## Biaxial strain in the (0001) plane needed for a target volume per atom in CdTe (wurtzite)

Target: volume per atom of CdTe (wurtzite) at 37.33 Å³ ± 0.07 Å³. Variable: biaxial strain in the (0001) plane. Method PBE, program GPAW. Runs are available only at 0, +1, +2 and +3 %.

At +2 %: 36.82 Å³.

+3 % was chosen next because stretching a crystal usually gives it more volume and the value so far is too low. It gives 37.29 Å³.

The result is close enough to 37.33 Å³. Search ends.